Matching a wanted band gap among crystals of space group F-43m

To find a band gap of 5.82 eV, within 0.20 eV, among 9 crystals of space group F-43m, we calculate the band gap of single candidates in turn, with HSE06 in VASP. Before these calculations, the structures were relaxed with a different method, PBEsol. The following table gives the mean atomic mass of all candidates, known before the search begins.

| candidate | mean atomic mass (u) |
|---|---|
| InAu4Sb | 171 |
| Li2CuSb | 50 |
| WSiO4 | 46 |
| TiSiO4 | 23 |
| SrMgHfTiO6 | 43 |
| ZnAl4CdO8 | 30 |
| InAlSb2 | 96 |
| V4FeS8 | 40 |
| KVAgF6 | 35 |

We let earlier results for crystals of space group F-43m guide the choice. In those, a higher mean atomic mass mostly came with a smaller band gap.

The search opens with SrMgHfTiO6. Its band gap is 2.95 eV.

This is too low, so we turn to a crystal with a lower mean atomic mass: TiSiO4, whose mean atomic mass is 23 u. It gives 5.87 eV.

The search is finished, since this crystal comes close enough to 5.82 eV. It took two runs.